Which of 11 crystals that contain oxygen has a minimum direct gap of 2.6 eV, within 0.2 eV? Each candidate is calculated in turn. The calculations use evGW0@r2SCAN in VASP 6.6.1. Before these calculations, the structures had been relaxed with PBEsol. Known values of the mean atomic mass for the candidates are these.

<table>
<tr><th>candidate</th><th>mean atomic mass (u)</th></tr>
<tr><td>Ca2Zr2S3O3 (Fmm2)</td><td>40.7</td></tr>
<tr><td>Na2AlH4ClO4 (P4/nmm)</td><td>14.7</td></tr>
<tr><td>Ba3ZrTi2O9 (P-3m1)</td><td>49.5</td></tr>
<tr><td>GeO2 (P4_12_12)</td><td>34.9</td></tr>
<tr><td>Na2BH4ClO4 (P4/nmm)</td><td>13.4</td></tr>
<tr><td>Ca3ZrTi2O9 (P-3m1)</td><td>30.1</td></tr>
<tr><td>Ca2Ti2S3O3 (Fmm2)</td><td>32.0</td></tr>
<tr><td>SiO2 (P4_12_12)</td><td>20.0</td></tr>
<tr><td>BiO2 (C2/c)</td><td>80.3</td></tr>
<tr><td>ScNbO4 (Cmmm)</td><td>33.6</td></tr>
<tr><td>Ca2Hf2S3O3 (Fmm2)</td><td>58.1</td></tr>
</table>

Earlier results cover crystals that contain oxygen. In them, a smaller minimum direct gap usually accompanies a higher mean atomic mass. That trend guides which candidate comes next.

The opening candidate is Ca2Zr2S3O3, with a result of 3.0 eV. The result is too high. Next comes Ba3ZrTi2O9, with a higher mean atomic mass of 49.5 u. Its value is 4.2 eV. With Ba3ZrTi2O9, the result drifted away from the target. So the mean atomic mass is only a rough guide. The search goes on. As the value was too high, Ca2Hf2S3O3 was taken next because of its higher mean atomic mass of 58.1 u. A value of 3.4 eV was obtained. This lies above the target. The search moves to a higher mean atomic mass. The candidate is BiO2 (80.3 u), and it gives 2.6 eV. The match is found. The search ends here, after four runs.